**Screening crystals of space group P4/mmm for a wanted Debye temperature**

We want to find, among 13 crystals of space group P4/mmm, one with a Debye temperature of 337.00 K (within 10.00 K). Each candidate is calculated in turn using PET-OMat-S in UPET 0.3.1.

Earlier calculations give the mean nearest-neighbour distance for every candidate, listed below.

```
candidate    mean nearest-neighbour distance (Å)
TiCrN2                                     2.095
NiCu2Ru                                    2.544
Al5AgWMo                                   2.745
K2HfMoO6                                   2.142
In2CuSn                                    2.977
TiCo6W                                     2.523
Al6Co3PtRu2                                2.525
Ca2TiVO6                                   2.088
Ga2Co                                      2.506
Ga2PtRu                                    2.637
AlRh2Ir                                    2.647
KPd2As2                                    2.739
Al9Ni2Pt                                   2.700
```

To choose the next candidate, it helps that for crystals of space group P4/mmm a larger mean nearest-neighbour distance has mostly gone with a lower Debye temperature in earlier results.

1. Starting with In2CuSn, the calculated Debye temperature is 129.76 K.
2. That is too low, so the next candidate should have a smaller mean nearest-neighbour distance: Ga2PtRu, with 2.637 Å. It gives 301.22 K.
3. Drawing a straight line through the last two points, the target corresponds to a mean nearest-neighbour distance near 2.566 Å. The nearest remaining crystal is NiCu2Ru (2.544 Å), which gives 338.29 K.

So this is the one, and the search ends after three runs.